This entry records a search for the pressure at which Al2Ga2AsP3 (Pm) attains a volume per atom of 20.764 Å³ to within 0.020 Å³, using PBEsol in VASP 6.6.1. For this question the available runs cover 0, 0.5, 1, 1.5 and 2 GPa only.

The search begins at 0 GPa, where the result is 20.882 Å³. So far the result is too high. It is known that pressure lowers the volume per atom, so 0.5 GPa is the natural next step, and it gives 20.757 Å³. This meets the target of 20.764 Å³ within the tolerance, and the search is complete.